To find the strain along [010] under uniaxial stress that brings the volume per atom of TaWMo2Se8 (Cm) to 19.368 Å³ (within 0.020 Å³), I ran a series of GFN1-xTB calculations with tblite 0.8.0. The choice is limited to 0, +0.75, +1.5 and +2.25 %, so any answer has to be one of those.

The run at 0 % is the starting point, and it yields 19.072 Å³. At this point the result is too low. The physics helps here: stretching a crystal usually gives it more volume. So +0.75 % is the sensible next step, and it returns 19.175 Å³. Drawing a straight line through the last two points puts the target near +2.16 %. The closest setting I can use is +2.25 %, and it gives 19.380 Å³. The result is within the tolerance around the target, which ends the search after three runs.